We want to find the biaxial strain in the (001) plane that brings the band gap of Ga2SbP (P-4m2) to 0.820 eV, within 0.007 eV. The band gap is calculated with HSEsol, using VASP. The calculations were performed on crystal structures previously relaxed with PBEsol. Runs are possible at 0, +1, +2 and +3 % and at no other setting.

We start at 0 %, which gives 0.834 eV. The starting setting sat at the edge of what is available, and the value it produced is too high. That leaves only settings on one side. Running +2 % next gives 0.796 eV.

A linear estimate from the last two runs puts the target at about +0.7 %. We run the nearest available setting, +1 %, and get 0.816 eV. With this result inside the tolerance, the search for 0.820 eV is complete after three runs.